# Finding the biaxial strain in the (001) plane at which ZnCd3Se3S (Cm) has the desired volume per atom

The aim is to find the biaxial strain in the (001) plane at which the volume per atom of ZnCd3Se3S (Cm) comes to 26.2 Å³, within 0.1 Å³. Calculations with Stillinger-Weber in LAMMPS 22 Jul 2025 are used for this. Runs may be made at 0, +1, +2 and +3 %. No other settings are possible.

The initial run at 0 % gives a value of 25.6 Å³. It is known that stretching a crystal usually gives it more volume. With the current value too low, this points to +2 % as the next setting, which gives 26.2 Å³. This is within the tolerance, and the search ends here.